## Selecting from crystals that contain zirconium by density

Using r2SCAN in the unnamed plane-wave code, candidates from 11 crystals that contain zirconium are calculated one after another to find a density of 4.336 g/cm³, within 0.200 g/cm³. Each candidate's mean atomic mass, known beforehand, appears in the table below.

```
candidate            mean atomic mass (u)
ZrNbSi8Ge2 (Amm2)                    46.2
ZrZnF6 (R-3)                         33.8
Sr6ZrO8 (Fm-3m)                      49.7
ZrHfC (R3m)                          93.9
ZrHf3W2N6 (R3)                       89.9
Zr3CN2 (P-3m1)                       52.3
Zr5TiO6 (P-6)                        50.0
ZrTi2Mo3N6 (P3m1)                    46.6
ZrTaMo2Si4 (Pmm2)                    72.1
Zr2HfSnTe2O6 (Fmm2)                  69.2
ZrHf2SnH8 (R-3m)                     47.9
```

In earlier results for crystals that contain zirconium, the density is mostly higher where the mean atomic mass is higher. This is used to choose the next candidate.

The search opens with ZrHf3W2N6, which gives 13.180 g/cm³.

With the result too high, ZrZnF6 is chosen for its lower mean atomic mass of 33.8 u. It yields 3.784 g/cm³.

With the result too low, ZrTi2Mo3N6 is chosen for its higher mean atomic mass of 46.6 u. It yields 7.606 g/cm³.

Since the result is above the target, the next candidate has a lower mean atomic mass. The choice is ZrNbSi8Ge2 (46.2 u), which gives 4.403 g/cm³.

This crystal is the one the search was looking for, found after four runs.